## Dependence of the formation energy of Na2TiO3 (C2/c) on share of Ti replaced by Sn

Calculations with MACE-MPA-0 in MACE 0.3.16 are used to find the share of Ti replaced by Sn at which Na2TiO3 (C2/c) has a formation energy of -2.3632 eV/atom, within 0.0300 eV/atom. No settings other than 0, 25, 50, 75 and 100 % can be used for runs.

The initial calculation is performed at 0 % and yields -2.5364 eV/atom.

50 % was chosen next and gave -2.1811 eV/atom. It was selected because the first run, made at an extreme setting, gave a value that was too low, which leaves only the settings on one side.

From a straight line through the two most recent results, the target is expected near 24 %. At 25 %, the closest available setting, -2.3575 eV/atom is obtained.

The tolerance is met, and the search is concluded after three runs.